**Which of the crystals that contain silicon has the wanted Debye temperature**

There are 14 crystals that contain silicon to choose from. The aim is a Debye temperature of 660.75 K, within 10.00 K. Candidates are calculated one after the other with MACE-MPA-0 in MACE 0.3.16. The following table lists the volume per atom of the candidates. Each value is taken from earlier calculations.

| candidate | structure | volume per atom (Å³) |
|---|---|---|
| Cu4SiGeO8 | I-4 | 11.97 |
| Ni2SiGe | P2_1/c | 12.89 |
| Sr2SiGeO6 | Fm-3m | 10.72 |
| Ni2PtIrSi4 | Pm | 13.56 |
| Si2GePbN4O2 | P1 | 14.47 |
| Cs2Na2SiO4 | P-1 | 19.36 |
| Si6GeSn2C7 | P3m1 | 13.12 |
| Zr2Pt2SiGe3 | Pmm2 | 17.39 |
| Fe2SiGe | P-6m2 | 13.52 |
| Cd2MoSiO6 | Fm-3m | 11.15 |
| ZrTiSi2 | P2_1/m | 16.33 |
| CoPdSi2 | P2_1 | 12.35 |
| HfSi2SnO8 | Pm | 10.22 |
| IrMoSi | half-Heusler | 16.80 |

Among crystals that contain silicon, a larger volume per atom mostly goes with a lower Debye temperature. Earlier results show this. We use it to choose the next candidate.

1. The first candidate is CoPdSi2. Its Debye temperature comes out at 396.70 K.
2. Since the result is too low, the next candidate has a smaller volume per atom. It is HfSi2SnO8, whose volume per atom is 10.22 Å³. The calculation gives 660.83 K.

This value is close enough to 660.75 K. The search is complete after two runs.